**Locating a crystal with a given volume per atom among crystals of space group Cm**

Which of 12 crystals of space group Cm has a volume per atom of 17.10 Å³, to within 0.50 Å³? We calculate the volume per atom with r2SCAN in VASP, one candidate at a time. The candidates and their known mean atomic masses are as follows.

| candidate | mean atomic mass (u) |
|---|---|
| Ga3BAs4 | 65 |
| In3BAs4 | 82 |
| Ga3AlAs4 | 67 |
| W2N3 | 82 |
| MgZn3O4 | 36 |
| Ga4Sb3N | 82 |
| SiC | 20 |
| Al2GaN3 | 28 |
| ScAl3N4 | 23 |
| HfO2 | 70 |
| InB3As4 | 56 |
| Ga4P3N | 48 |

In earlier results for crystals of space group Cm, candidates with a higher mean atomic mass have mostly had a larger volume per atom, which points the search in a useful direction.

1. The first candidate is Ga4Sb3N, with a volume per atom of 23.76 Å³.
2. That is too high, so next we take a crystal with a lower mean atomic mass: InB3As4, whose mean atomic mass is 56 u. It gives 16.92 Å³.

The search is therefore over: this crystal meets the requirement.